A survey of crystals that contain nickel in pursuit of a target formation energy

Which of 13 crystals that contain nickel has a formation energy of -0.631 eV/atom, within 0.030 eV/atom? The formation energy is calculated with LDA in SIESTA, one candidate at a time.

The table below lists the candidates together with their mean nearest-neighbour distance, as obtained in earlier calculations.

<table>
<tr><th>candidate</th><th>structure</th><th>mean nearest-neighbour distance (Å)</th></tr>
<tr><td>NiPtGe2</td><td>P2_1/m</td><td>2.381</td></tr>
<tr><td>NiCu2Sn</td><td>Heusler</td><td>2.567</td></tr>
<tr><td>CoNiPt2Si4</td><td>Pm</td><td>2.291</td></tr>
<tr><td>NiSi</td><td>Pnma</td><td>2.248</td></tr>
<tr><td>Ni3Sn</td><td>Cu3Au type</td><td>2.581</td></tr>
<tr><td>InNiPt2</td><td>C2/m</td><td>2.658</td></tr>
<tr><td>Ni2RuGe6</td><td>P-3m1</td><td>2.449</td></tr>
<tr><td>TiNi2PtSi4</td><td>Pm</td><td>2.362</td></tr>
<tr><td>Co2Ni2IrSi10</td><td>R3m</td><td>2.293</td></tr>
<tr><td>CdNiPt2</td><td>C2/m</td><td>2.643</td></tr>
<tr><td>Ni2PdRuSi4</td><td>Pm</td><td>2.304</td></tr>
<tr><td>Ni2PdPt</td><td>R3m</td><td>2.475</td></tr>
<tr><td>ZrNi</td><td>Cmcm</td><td>2.585</td></tr>
</table>

The choice of candidates is guided by a trend seen in earlier results for crystals that contain nickel, in which a larger mean nearest-neighbour distance is mostly accompanied by a higher formation energy. The search starts with Ni2RuGe6, which gives -0.134 eV/atom. Since the value is too high, the next candidate should have a smaller mean nearest-neighbour distance. NiSi, with 2.248 Å, gives -0.609 eV/atom. This crystal fulfils the requirement, and no further candidates need to be examined.